## Density of Lu2Al8Co (P4/mmm) as a function of pressure

At which pressure does the density of Lu2Al8Co (P4/mmm) come to 5.59 g/cm³, within 0.03 g/cm³? The question is addressed by calculations with PET-OMat-S, carried out in UPET 0.3.1. Runs can be carried out at 0, 3, 6 and 12 GPa, and at no other settings.

The search begins at 0 GPa, where the result is 5.40 g/cm³. As the result is too low and pressure raises the density, the search moves to 3 GPa. That run gives 5.58 g/cm³. This lies within the tolerance, and the search ends.